Using PBEsol in GPAW, we search for the pressure at which the lattice parameter b of TiSnO3 (Amm2) lies within 0.0060 Å of 5.5324 Å. In this exercise the calculations can be carried out only at the settings 0, 2.5, 5 and 10 GPa, so the answer must be chosen from among these values.

Starting at 0 GPa, we find 5.6007 Å. At this stage the value is too high. It is known that pressure usually shortens the lattice parameters, and so the setting 5 GPa should bring the value closer to the target. The run gives 5.5341 Å. This falls within the tolerance, and with it the search ends after two runs in all.